At which biaxial strain in its plane does ZrBrN (single layer) reach a film height of 6.571 Å, to within 0.010 Å? This is settled by LDA calculations run in CP2K 2026.2. Runs can be done at -2, -1, 0, +1 and +2 % only.

First run at 0 %: 6.458 Å. This falls short of the target, but a single result does not fix the direction, so the second calculation is placed at -2 %. It comes out at 6.566 Å. That is within tolerance, so the search stops here.